Which thickness of a hydrogen-capped film with (001) faces brings the electron affinity of Si (diamond) to 3.895 eV, within 0.020 eV? The answer is sought with optB88-vdW in CP2K. Before these calculations, the crystal structures had been relaxed with PBE. Calculations are available only at the following settings: 5.5, 9.6, 13.7 and 17.8 Å.

We start at 13.7 Å and obtain 3.845 eV. This is too low, and one run does not show which way to go. A second run at 17.8 Å gives 3.898 eV. With 3.898 eV at 17.8 Å, the target of 3.895 eV is met. The search took two runs.